Search over biaxial strain in the (0001) plane for a set Fermi velocity in CoRh (WC type)

The aim is to find the biaxial strain in the (0001) plane at which the Fermi velocity of CoRh (WC type) reaches 3.36 ×10⁵ m/s, to within 0.01 ×10⁵ m/s. Calculations with PBE in FLEUR MaX-R8.1 are used for this. The crystal structures had been relaxed beforehand with PBEsol. Calculations are restricted to 0, +1, +2 and +3 %, with no values in between.

The first run, at 0 %, gives 3.46 ×10⁵ m/s. An extreme setting was tried first and gave too high a value. The remaining options all lie on one side, so +2 % comes next: 3.36 ×10⁵ m/s. That is close enough to 3.36 ×10⁵ m/s, and the search finishes here.